## Finding an electronic permittivity match among crystals that contain fluorine

Goal: among 11 crystals that contain fluorine, find one with an electronic permittivity of 2.228, within 0.040. Electronic permittivity is calculated one candidate at a time with PBE in VASP.

Earlier calculations supply minimum direct gap for all candidates, listed below.

| candidate | minimum direct gap (eV) |
|---|---|
| NaSbF4 (R-3m) | 3.7 |
| SrMgF4 (P4/mmm) | 5.8 |
| CaPbF4 (P4/mmm) | 4.8 |
| RbKGeF6 (P3m1) | 5.8 |
| KMgF3 (cubic perovskite) | 7.3 |
| ZnF2 (rutile) | 3.5 |
| LiAsF6 (R-3) | 5.0 |
| Ag2PtF6 (P-3m1) | 2.1 |
| CdF2 (P4_2/mnm) | 2.9 |
| Li2SnF6 (P-31m) | 5.1 |
| KNaF2 (R-3m) | 5.9 |

Among crystals that contain fluorine, earlier results link a larger minimum direct gap to a lower electronic permittivity in most cases. The search uses this to pick the next candidate.

1. First candidate: RbKGeF6. Electronic permittivity: 2.033.
2. The result is below target, so Li2SnF6, with a smaller minimum direct gap of 5.1 eV, is next. It gives 2.225.

Target met. This crystal ends the search after two runs.